For Ba2TiOF6 (Cc), the strain along [010] under uniaxial stress is to be found at which the volume per atom comes to 15.16 Å³, with a tolerance of 0.01 Å³. The runs are done with PBEsol in Quantum ESPRESSO 7.5. Only the settings -3, -1.5, 0, +1.5 and +3 % can be used for the runs.

A starting run at 0 % yields 15.20 Å³.

Because stretching a crystal usually gives it more volume, a value that is too high indicates on which side the next setting should lie. The setting -3 % was taken and yielded 15.07 Å³.

A straight line through the last two runs reaches the target at about -0.9 %. The nearest available setting, -1.5 %, gives 15.14 Å³.

Between the neighbouring settings -1.5 % and 0 % the target of 15.16 Å³ is crossed, yet neither result falls within the tolerance. The best result, 15.14 Å³, was obtained at -1.5 %. If a straight line is drawn between the two results, 15.16 Å³ is reached at about -1.0 %.